The aim here is to find the biaxial strain in its plane at which LaCeTe6 (single layer) attains a film height of 9.14 Å, to within 0.01 Å. The answer comes from calculations with PBEsol, run in GPAW 26.7.0. Calculations are available only at the following settings: -1, -0.5, 0, +0.5 and +1 %.

The search begins at 0 %, where the result is 9.17 Å. The value exceeds the target. Since one point alone gives no direction, a further run follows at -0.5 %, yielding 9.21 Å. A straight line through the previous two results meets the target at approximately +0.37 %. Running at the nearest available setting, +0.5 %, gives 9.14 Å. This meets the target within the tolerance, and three runs were needed in all.